A crystal with the wanted change in volume per atom among sulfur-doped crystals

Goal: find a crystal among 13 sulfur-doped crystals with a change in volume per atom of 3.7 % ± 0.2 %. Each candidate gets its own r2SCAN+rVV10 run in the unnamed plane-wave code.

We already have the distance to the site's neighbours for all candidates from earlier calculations:

```
candidate,crystal structure,defect,mean distance to neighbours (Å)
Y3BiO3,C2/m,"S-doped, cell of 28 atoms",2.68
InCuO2,R-3m,"S-doped, cell of 28 atoms",2.01
CaF2,fluorite,"S-doped, cell of 48 atoms",2.63
YVO4,I4_1/a,"S-doped, cell of 24 atoms",2.14
RuO2,Pa-3,"S-doped, cell of 48 atoms",2.13
GeBi4Te7,P-3m1,"S-doped, cell of 36 atoms",2.76
Sr3MoO6,P2_1/c,"S-doped, cell of 40 atoms",2.53
PbI2,P3m1,"S-doped, cell of 36 atoms",2.78
Te6Br2O11,Cmcm,"S-doped, cell of 38 atoms",3.51
Cd2Si2As3P,C2,"S-doped, cell of 32 atoms",2.50
InSe,R3m,"S-doped, cell of 28 atoms",2.54
GaAlAs2,Pmn2_1,"S-doped, cell of 32 atoms",2.45
SrHBr,P4/nmm,"S-doped, cell of 48 atoms",3.09
```

For sulfur-doped crystals, previous results show the change in volume per atom is mostly smaller where the distance to the site's neighbours is larger. We use this to pick the next candidate.

First candidate: S-doped InSe. Its change in volume per atom comes out at −0.7 %. Too low. Going to a smaller distance to the site's neighbours, I picked S-doped InCuO2 (2.01 Å), which gives 3.6 %. This crystal fits the target of 3.7 %. The search ends here.